This section determines, by AM05 calculations in SIESTA, the biaxial strain in the (001) plane for which the band gap of WO3 (P-42_1m) is 1.345 eV, within 0.040 eV. Before these calculations, the structures had been relaxed with PBE. No settings other than -1.5, -0.75, 0, +0.75 and +1.5 % are accessible to calculation.

A first calculation at 0 % gives a value of 1.141 eV. With the value too low and the trend unknown, the next run is placed at +1.5 %, giving 1.548 eV.

The straight line through the two most recent points crosses the target at about +0.75 %. A run at +0.75 %, the nearest available setting, gives 1.347 eV. This result lies within the tolerance, and the search ended.

The table below lists each run in the sequence in which it was performed.

```json
[
  {"strain (%)": 0, "band gap (eV)": 1.141},
  {"strain (%)": 1.5, "band gap (eV)": 1.548},
  {"strain (%)": 0.75, "band gap (eV)": 1.347}
]
```